Finding the biaxial strain in the (0001) plane that gives Al2AsP (R3m) a chosen mean nearest-neighbour distance

Here we search for one setting. What biaxial strain in the (0001) plane brings the mean nearest-neighbour distance of Al2AsP (R3m) to 2.3876 Å? We accept any result within 0.0020 Å. The runs use Quantum ESPRESSO 7.5 with PBE. The answer must come from the settings we can actually run. Those are -2.4, -1.2, 0, +1.2 and +2.4 %, and only those.

We start at 0 %. The result is 2.4098 Å.
We are too high at the moment. Recall that stretching a crystal usually moves its atoms apart. This points us to -1.2 %, which gives 2.3997 Å.
Fit a straight line to the last two points. The target falls at roughly -2.6 %. So we run at -2.4 %, the nearest setting. We get 2.3883 Å.
That meets the tolerance. No further runs are needed.